### Finding the biaxial strain in its plane that gives BN (single layer) a chosen minimum optical phonon frequency

At what biaxial strain in its plane does the minimum optical phonon frequency of BN (single layer) reach 807.59 cm⁻¹, to within 0.60 cm⁻¹? We answer this with calculations using PBEsol in VASP. Only the settings -1, 0, +1 and +2 % are open to calculation, and no values in between can be tried.

The first run, at 0 %, gives 801.51 cm⁻¹. We are below the target, and one run cannot show the way. A second run, at +1 %, gives 805.17 cm⁻¹. The last two points, joined by a straight line, reach the target at about +1.7 %. At +2 %, the nearest setting, the result is 807.33 cm⁻¹. The search is finished, since this value is close enough to 807.59 cm⁻¹. It took three runs.